Choosing the share of Sn replaced by Si for a target maximum zone-centre vibration frequency in SnO2 (rutile)

We want to know at what share of Sn replaced by Si the maximum zone-centre vibration frequency of SnO2 (rutile) comes to 849.33 cm⁻¹, give or take 10.00 cm⁻¹. To find out, we run PBEsol in VASP. The available settings are 0, 25, 50, 75 and 100 %. Nothing in between can be computed.

Our starting point is 75 %, with a result of 911.70 cm⁻¹. Since the value is too high and one run gives no direction, we try 100 % next, which gives 926.05 cm⁻¹.

The result moved the wrong way, so we turn around and run at 50 %. This gives 854.91 cm⁻¹. This value is close enough to the target, and we stop after three runs.